SiO2 (C2): setting density by biaxial strain in the (001) plane

Target for SiO2 (C2): density of 1.87 g/cm³, tolerance 0.01 g/cm³. The setting varied is biaxial strain in the (001) plane. Calculations use MACE-MPA-0 in MACE 0.3.16. We can compute at -1.5, 0, +1.5 and +3 %, and at no setting in between.

The first calculation, at -1.5 %, returns 1.93 g/cm³.

Current result: too high. Because stretching a crystal usually lowers its density, 0 % is the setting to try next. The run gives 1.90 g/cm³.

Straight-line estimate: +1.5 %. Next run at +1.5 %, the nearest available, returns 1.87 g/cm³.

This result is close enough to 1.87 g/cm³, and the search ends.